Using GPAW at the PBEsol level, we search for the biaxial strain in the (100) plane at which the volume per atom of WSnO5 (Pmc2_1) equals 17.54 Å³ within 0.05 Å³. In the present work, only the settings 0, +1, +2 and +3 % were accessible to calculation.

At 0 %, the first result is 16.45 Å³.

The value obtained so far is too low. Since stretching a crystal usually gives it more volume, the next run used +1 %, which gave 16.82 Å³.

A linear estimate from the last two runs gives about +2.9 %. The nearest setting that can be used is +3 %, yielding 17.52 Å³.

The result agrees with the target of 17.54 Å³ within the tolerance, which concludes the search.

For reference, the complete sequence of runs is given in the following table.

| strain (%) | volume per atom (Å³) |
|---|---|
| 0 | 16.45 |
| 1 | 16.82 |
| 3 | 17.52 |